In this example we ask at which strain along [0001] under uniaxial stress the mean nearest-neighbour distance of GaInP2 (R3m) reaches 2.413 Å, within 0.001 Å. We answer the question with calculations using PBEsol in VASP. Only the settings 0, +0.5, +1 and +1.5 % are available for the calculations.

A first calculation is made at 0 %. The result is 2.402 Å.
The current value is too low. From physics we expect the following: stretching a crystal usually moves its atoms apart. Following this, we continue with +1 % and obtain 2.409 Å.
A straight line through the last two results reaches the target at about +1.57 %. The nearest available setting is +1.5 %, which gives 2.413 Å.
This is within the tolerance of the target, so the search ends here after three runs.